The question here is the strain along [100] under uniaxial stress at which Ba2HfTiO6 (P4/mmm) attains a volume per atom of 13.544 Å³, within 0.010 Å³, and it is answered by calculations with AM05 in VASP 6.6.1. Runs could be performed at -3.6, -2.4, -1.2 and 0 % and at no other settings.

The search begins at -1.2 %, which gives 13.454 Å³.

Here the value was too low, and stretching a crystal usually gives it more volume. The next setting chosen on that basis was 0 %, giving 13.539 Å³.

The result falls within the tolerance, which concluded the search.